At which thickness of a film with (110) faces does the minimum direct gap of ZnSe (zinc blende) reach 2.416 eV, within 0.030 eV? This was determined by PBEsol calculations in GPAW. Results can be obtained at 4, 6, 8 and 10 Å, but not at intermediate or further settings.

At 6 Å, the initial calculation yields 1.962 eV. Being below the target, the first value does not by itself indicate how to proceed, so 4 Å is tried next and gives 2.431 eV. The result is within the tolerance, so no further runs are needed. The search required two runs in total.